## Locating a required Young's modulus among crystals that contain zinc

Calculations with PBE+D3(BJ) in VASP 6.6.1 are used to find which of 12 crystals that contain zinc has a Young's modulus of 91.49 GPa to within 8.00 GPa, treating one candidate at a time.

Values of the mean nearest-neighbour distance from earlier calculations are available for all candidates and are collected below.

| candidate | structure | mean nearest-neighbour distance (Å) |
|---|---|---|
| CaZnCl4 | P2/m | 2.52 |
| MgZnBr4 | P2/m | 2.64 |
| MgZnCl4 | P2/m | 2.48 |
| Mg2ZnCl6 | C2/m | 2.48 |
| Zn3SeS2 | C222 | 2.39 |
| MgZnI4 | P2/m | 2.86 |
| ZnSnBr6 | R3 | 2.63 |
| ZnSn3O4 | Amm2 | 2.11 |
| ZnSiN2 | R3m | 1.78 |
| MgZnH4O4 | P2/m | 1.20 |
| Zn3Te2Se | P3m1 | 2.54 |
| ZnSiN2 | P3m1 | 1.78 |

Earlier results for crystals that contain zinc show that those with a larger mean nearest-neighbour distance mostly have a lower Young's modulus. This guides the choice of candidates.

The search starts with MgZnBr4, for which the calculation gives 29.24 GPa. To bring the result up, a candidate with a smaller mean nearest-neighbour distance is needed. The next calculation is for Zn3SeS2, with a mean nearest-neighbour distance of 2.39 Å, and gives 99.33 GPa. The crystal thus meets the target of 91.49 GPa, and the search concludes.